Problem: which of 12 crystals that contain sodium has a band gap of 0.872 eV, within 0.200 eV? The band gap is calculated for one candidate at a time with PBEsol in GPAW 26.7.0. All geometries come from an earlier relaxation with r2SCAN.

The table gives the known mean atomic mass of the candidates.

```
candidate    structure  mean atomic mass (u)
NaZr2BiO6         P4mm                  51.0
Na2BeSnS4          I-4                  37.7
NaBiTe2           Fdd2                 121.8
Na4Mg2SeS3          P1                  31.6
NaCu4SeS3         P3m1                  50.3
NaBiTe2       I4_1/amd                 121.8
Na3Sb         P6_3/mmc                  47.7
NaGaF4            Cmcm                  28.1
NaAg3Ge2S6          P1                  57.0
NaLi2TaSe3S         Cm                  60.8
Na2AlGaF8         Amm2                  24.6
NaCO2           P2_1/c                  16.7
```

To guide the choice, we use a trend from earlier results for crystals that contain sodium: those with a higher mean atomic mass mostly have a smaller band gap.

1. Starting with Na2BeSnS4, the calculation gives a band gap of 2.322 eV.
2. Too high, then. Next is NaLi2TaSe3S, whose mean atomic mass of 60.8 u is higher, and it yields 2.659 eV.
3. The value for NaLi2TaSe3S went the wrong way, which shows that mean atomic mass alone does not decide the outcome. We go on. To bring the value down, NaBiTe2 (Fdd2) is calculated (mean atomic mass 121.8 u, higher): 0.823 eV.

This is the crystal we were looking for, so the search ends.